Using GPAW with r2SCAN, we determined which biaxial strain in the (001) plane brings the minimum direct gap of ZnHgSeS (Pmm2) to 0.58 eV, allowing a deviation of 0.01 eV. Runs are available at -3, -1.5, 0, +1.5 and +3 % and at no other settings.

The initial setting of 0 % results in 0.55 eV.

The result is under the target. A second calculation at −1.5 %, performed to find out which direction to follow, gives 0.52 eV.

A linear estimate based on the last two points places the target near +1.5 %. We therefore ran at +1.5 %, the closest setting available, and obtained 0.58 eV.

This meets the target within the tolerance, and the search is therefore complete.

The following table gives every run mentioned above, in the sequence in which the runs were carried out.

```
strain (%)  minimum direct gap (eV)
0                              0.55
−1.5                           0.52
1.5                            0.58
```